We have 11 crystals of space group R-3m to choose from. We want one with a mean nearest-neighbour distance of 2.2051 Å, give or take 0.0200 Å. Each candidate is calculated in turn with CHGNet 0.3.0 in the chgnet package. The mean atomic mass is already known for every candidate. Here it is:

| candidate | mean atomic mass (u) |
|---|---|
| NaInO2 | 42.45 |
| ZnNiO2 | 39.02 |
| FeNi3 | 57.98 |
| CoRh | 80.92 |
| Mn3Co2O5 | 36.27 |
| YFe3 | 64.11 |
| TiVO4 | 27.13 |
| NaBiS2 | 74.02 |
| Li4MnCo3O8 | 24.22 |
| HfVO4 | 48.90 |
| Sc3GaN4 | 32.58 |

Earlier results give us a rule of thumb for crystals of space group R-3m. When the mean atomic mass is higher, the mean nearest-neighbour distance is mostly larger too. This guides which candidate we try.

We start with CoRh. The result is 2.5932 Å.

This is too high, so we go to a crystal with a lower mean atomic mass. That is FeNi3, with 57.98 u. Its result is 2.4776 Å.

We are above the target. So we look for a lower mean atomic mass. NaInO2, at 42.45 u, gives 2.2926 Å.

Using a straight line through the last two results, we aim for a mean atomic mass near 35.10 u. The best match left is Mn3Co2O5, at 36.27 u. It gives 2.1935 Å.

It meets the target within the tolerance. We have found our crystal.